The question here is at which pressure the density of HfSe2 (P4_2/nmc) reaches 8.16 g/cm³, within 0.01 g/cm³. I answered it with PET-OMat-S+D3(BJ) calculations in UPET 0.3.1. Only a fixed set of settings could be run, namely 0, 0.5, 1, 1.5 and 2 GPa.

A first run at 0 GPa resulted in 7.97 g/cm³.

The last result was too low, and because pressure raises the density, the following run used 0.5 GPa. It returned 8.02 g/cm³.

A straight line through the last two runs reaches the target at about 1.90 GPa. The nearest available setting is 2 GPa, and it gave 8.16 g/cm³.

This is within the tolerance, so the search ended there after three runs.

The complete sequence of runs is given below.

```
pressure (GPa),density (g/cm³)
0,7.97
0.5,8.02
2,8.16
```